Goal: find the biaxial strain in the (001) plane at which the density of states near the Fermi level of PtRhO4 (Pmmm) reaches 0.631 states/eV per atom, within 0.005 states/eV per atom. Calculated with PBE in VASP 6.6.1. The available settings are -2.4, -1.2, 0, +1.2 and +2.4 %. Nothing in between can be run.

Run 1, at 0 %, gives 0.579 states/eV per atom. Too low. One run does not show which way to go. Second run at +1.2 %: 0.607 states/eV per atom. By a straight line through the last two points, the target lies at about +2.2 %. The run at +2.4 %, the closest setting available, gives 0.633 states/eV per atom. This meets the target of 0.631 states/eV per atom. Done after three runs.